Using B3PW91 in PySCF 2.15.1, we seek the strain along [010] under uniaxial stress for which the band gap of Ge4TeSe2S (Pm) comes to 1.426 eV, allowing a tolerance of 0.006 eV. Before these calculations, the structures had been relaxed with rev-vdW-DF2. Runs were possible at -2.25, -1.5, -0.75 and 0 % and at no other settings, which limits the question to these points.

The search opens with a run at 0 %, which gives 1.507 eV.

With the first run at a limit of the range and its value too high, the search could move in one direction only. It turned next to -0.75 %, and the result was 1.487 eV.

The previous step moved toward the target without reaching it, so we continue to -1.5 %, which yields 1.427 eV.

This meets the target of 1.426 eV within the tolerance, and the search stops.